To find which of 11 crystals that contain scandium has a median optical transition energy of 4.54 eV within 0.10 eV, I calculated the median optical transition energy for one candidate at a time with r2SCAN in VASP.

For each candidate, the band gap is known from earlier work. The table lists them.

```json
[
  {"candidate": "Sc2AlAg3O6", "structure": "C2/m", "band gap (eV)": 2.3},
  {"candidate": "ScCuS2", "structure": "I-42d", "band gap (eV)": 1.3},
  {"candidate": "ScN", "structure": "zinc blende", "band gap (eV)": 2.8},
  {"candidate": "ScAgO2", "structure": "R-3m", "band gap (eV)": 2.5},
  {"candidate": "Sc3GaN4", "structure": "P-43m", "band gap (eV)": 2.4},
  {"candidate": "ScAg2SbS4", "structure": "P2/m", "band gap (eV)": 0.5},
  {"candidate": "LuScC3N6", "structure": "Cm", "band gap (eV)": 2.3},
  {"candidate": "Sc2In2P3F3", "structure": "C2", "band gap (eV)": 0.7},
  {"candidate": "Sc2In2As3F3", "structure": "C2", "band gap (eV)": 0.5},
  {"candidate": "Sc2CuAgS4", "structure": "P222_1", "band gap (eV)": 1.4},
  {"candidate": "ScAl2Ag3O6", "structure": "C2/m", "band gap (eV)": 2.0}
]
```

A rule of thumb from earlier work on crystals that contain scandium: where the band gap is larger, the median optical transition energy is mostly higher. This guides the choice here. The calculation for Sc2AlAg3O6, the first candidate, gives 5.72 eV. That is too high, so the next candidate should have a smaller band gap: Sc2CuAgS4, with 1.4 eV. It gives 4.51 eV. So this crystal is the one, found after two runs.